At what share of Sb replaced by As does the formation energy of AlIn4Sb5 (I-4) reach −0.2455 eV/atom, within 0.0080 eV/atom? Calculations with PET-OMat-S in UPET are used to answer this. Calculations are available only at 0, 20, 60, 80 and 100 %.

We start at 100 %, which gives −0.2807 eV/atom. The value from the first run, at the end of the range, is too low. The search therefore continues on the one remaining side with 60 %, which yields −0.2041 eV/atom. From a linear estimate through the last two points, the target lies at about 82 %. The run at the nearest available setting, 80 %, gives −0.2402 eV/atom. This run is within the tolerance, and the search concludes after three runs.